Finding the biaxial strain in the (001) plane at which SiO2 (C2) reaches a target band gap

The task is to find the biaxial strain in the (001) plane at which SiO2 (C2) has a band gap of 6.854 eV, to within 0.030 eV. Calculations with LDA, performed in CP2K 2026.2, provide the answer. The crystal structures had been relaxed with PBE before these calculations. Runs are available at -2, -1, 0, +1 and +2 % and at no other settings.

We begin at 0 % and obtain 6.720 eV. Too low so far. To find out which way the value moves, we try −2 % and obtain 6.951 eV. A linear estimate from the last two runs places the target near −1.2 %. We therefore run at −1 %, the closest setting available, and obtain 6.852 eV. Since this is within the tolerance, the search is complete.